The task is to pick out, from 17 crystals of three elements, one that has a Young's modulus of 267.3 GPa within 10.0 GPa. We calculate the Young's modulus for a single candidate at a time with PET-OMAD-S, run in UPET.

For each candidate we also know the volume per atom from previous calculations. These values are collected in the following table.

| candidate | volume per atom (Å³) |
|---|---|
| Re2MoO9 (Cmmm) | 14.617 |
| ZrTa2N3 (P-3m1) | 10.856 |
| Ni2SiGe3 (Pn-3m) | 14.622 |
| SiGe5N8 (I-4) | 10.995 |
| Mg6Se5S (Cm) | 25.516 |
| AlPO4 (I-4) | 15.791 |
| Zn2TeSe (P3m1) | 25.176 |
| HfTaN (P4/nmm) | 14.149 |
| Nb5VAs2 (P-4m2) | 15.957 |
| CaMg14Ta (P-6m2) | 22.448 |
| TaNbC2 (C2) | 10.988 |
| AlGa3P4 (R3m) | 20.197 |
| TaVRe (Imma) | 15.339 |
| Hf4AlC3 (P6_3/mmc) | 14.348 |
| Pb4SeS3 (Pm-3m) | 26.430 |
| Pt2AsN3 (P2_1) | 11.709 |
| Zn7Te6Se (R-3m) | 22.012 |

To choose among the candidates, we rely on earlier results for crystals of three elements. In those, a larger volume per atom has mostly been accompanied by a lower Young's modulus.

We begin with CaMg14Ta, whose Young's modulus comes out as 51.2 GPa. That falls short of the target, so we move to a smaller volume per atom and calculate Pt2AsN3 (11.709 Å³). The result is 190.1 GPa. Since the result is too low, the next candidate should have a smaller volume per atom. ZrTa2N3, at 10.856 Å³, gives 295.8 GPa. Since the result is too high, the next candidate should have a larger volume per atom. SiGe5N8, at 10.995 Å³, gives 261.6 GPa. That is close enough to 267.3 GPa, which makes this crystal the one we wanted. We needed four runs to find it.